At which pressure the band gap of PbTiO3 (P4mm) reaches 1.473 eV, within 0.009 eV, is determined below by a series of PBEsol calculations in VASP 6.6.1. The available runs are restricted to the settings 0, 4, 8 and 12 GPa.

The initial run is made at 4 GPa and gives 1.566 eV. As the value is too high and its dependence on the setting is not yet known, the next run is placed at 8 GPa. It gives 1.516 eV.

A linear estimate from the last two runs places the target near 11.4 GPa. The closest setting available, 12 GPa, yields 1.474 eV. The result agrees with the target of 1.473 eV within the tolerance, so no further run is needed.